# Pressure as a control on the band gap of GaAs (zinc blende)

This exercise finds the pressure giving GaAs (zinc blende) a band gap of 0.9 eV, within 0.1 eV. All runs are PBE calculations in FLEUR. These calculations start from structures relaxed with PBEsol. The calculations can be set up for the following settings and no others: 0, 2, 4, 6 and 8 GPa.

We start at 2 GPa and obtain 0.7 eV. This is too low, and one run does not show which way to go. A second run at 0 GPa gives 0.5 eV. The last two runs define a line that meets the target near 4.0 GPa. Running at 4 GPa, the nearest setting, gives 0.9 eV. The result lies within the tolerance, and the target of 0.9 eV is met after three runs.